The minimum direct gap of GaCuS2 (I-42d) is calculated at several values of biaxial strain in the (110) plane with PBEsol+D3(BJ) in GPAW, until it reaches 0.93 eV to within 0.01 eV. These calculations start from structures that had already been relaxed with HSE06. The settings open to calculation are limited to -3.6, -2.4, -1.2 and 0 %.

A first run at 0 % yields 0.80 eV. With the first result too low at an end of the range, only one side of the settings was left to try. Setting -1.2 % came next and yielded 0.87 eV. A linear estimate from the last two runs puts the target at roughly -2.2 %. The closest setting available is -2.4 %, and it gives 0.93 eV. As this is within the tolerance around the target, the search ends.